I wanted to find the pressure at which SiGeO4 (P-6m2) had a minimum direct gap of 7.257 eV, to within 0.020 eV, and ran PBE0 calculations in VASP to find it. The structures were not relaxed in these runs, as that had already been done with r2SCAN. I was limited to runs at 0, 2, 4 and 8 GPa, so no intermediate settings were tried.

The starting point was 0 GPa, and the run there gave 7.002 eV. The result from the first run, made at an end setting, was too low. Because no setting existed past that end, the search could only continue in one direction, and 2 GPa gave 7.142 eV.

Drawing a straight line through the last two results put the target at roughly 3.6 GPa, so I ran the closest available setting, 4 GPa. It gave 7.264 eV. The result was within the tolerance, which ended the search after three runs.

The table below lists every run from above, in the order it was made.

| pressure (GPa) | minimum direct gap (eV) |
|---|---|
| 0 | 7.002 |
| 2 | 7.142 |
| 4 | 7.264 |